**Adjusting the biaxial strain in the (11-20) plane to give BP (wurtzite) a chosen volume per atom**

The question here is at which biaxial strain in the (11-20) plane the volume per atom of BP (wurtzite) reaches 12.04 Å³, within 0.03 Å³. Calculations with PBE+rVV10L in VASP 6.6.1 answer it. Since the calculations can only be done at 0, +0.8, +1.6 and +2.4 %, the question really comes down to which of these settings gets closest.

I started at +0.8 %, which gives 11.86 Å³. The current result is too low, and stretching a crystal usually gives it more volume. Putting those two together, the next setting to try was +2.4 %. It gave 12.21 Å³.

If the value changed linearly, the target would be reached near +1.62 %. So the next run is at +1.6 %, the nearest setting available, giving 12.03 Å³. That is close enough to 12.04 Å³, so no further runs were needed.